## Target density: candidates among crystals of space group Cmm2 that contain oxygen

The aim is to find, among 13 crystals of space group Cmm2 that contain oxygen, one with a density of 7.0 g/cm³ to within 0.1 g/cm³. Each candidate is calculated in turn with PBEsol in VASP 6.6.1.

For every candidate, the mean atomic mass is known beforehand and given below.

\begin{tabular}{lr}
\hline
candidate & mean atomic mass (u) \\
\hline
Zr2NbVO8 & 38 \\
Hf2NbFeO8 & 53 \\
HfSiGeSnO8 & 44 \\
NbIr2RuO8 & 59 \\
ZrTi2Pb3O9 & 64 \\
TaIr2RuO8 & 66 \\
SiGePb2O8 & 54 \\
Nb2GeSnO8 & 42 \\
HfTi2WO8 & 49 \\
Zr2TiSiO8 & 32 \\
TiSiSn2O8 & 37 \\
Hf2TiSiO8 & 47 \\
VIr2RuO8 & 55 \\
\hline
\end{tabular}

For crystals of space group Cmm2 that contain oxygen, earlier results link a higher mean atomic mass to a higher density in most cases. Candidates are picked with this in mind.

The first candidate is VIr2RuO8, and its density comes out as 8.9 g/cm³. The result exceeds the target. We move to a lower mean atomic mass and take Nb2GeSnO8 (42 u), which yields 5.8 g/cm³. A linear estimate from the last two results gives a mean atomic mass of about 47 u. The closest remaining candidate is Hf2TiSiO8, at 47 u, which yields 7.3 g/cm³. From the last two results, a linear estimate points to a mean atomic mass of roughly 46 u. Among those left, HfSiGeSnO8 is closest with 44 u. It returns 7.0 g/cm³. This is within the tolerance, so this crystal is the one sought.